### Searching among crystals that contain silicon for a given Fermi velocity

There are 11 crystals that contain silicon to choose from. We want one whose Fermi velocity is 6.6 ×10⁵ m/s, within 0.2 ×10⁵ m/s, and we calculate one candidate at a time with HSE06 in VASP.

Each candidate comes with a known mean atomic mass, as listed here.

```
candidate              mean atomic mass (u)
Pd2Si (antifluorite)                  80.31
NbSi2 (I4/mmm)                        49.69
CoPtSi (half-Heusler)                 94.03
Pt2Si (antifluorite)                 139.41
TiSi (CsCl type)                      37.98
Ni2Si (antifluorite)                  48.49
PdPtSi (half-Heusler)                109.86
TiSi2 (I4/mmm)                        34.68
PtRhSi (half-Heusler)                108.69
MnSi (CsCl type)                      41.51
PtIrSi (half-Heusler)                138.46
```

Among crystals that contain silicon, a higher mean atomic mass has mostly gone with a higher Fermi velocity in earlier results. This helps us decide which candidate to try.

The search opens with MnSi, whose Fermi velocity turns out to be 6.2 ×10⁵ m/s.

The result falls short of the target. So we look for a higher mean atomic mass and take Ni2Si, with 48.49 u. Its result is 6.7 ×10⁵ m/s.

That is close enough to 6.6 ×10⁵ m/s, and the search ends with this crystal.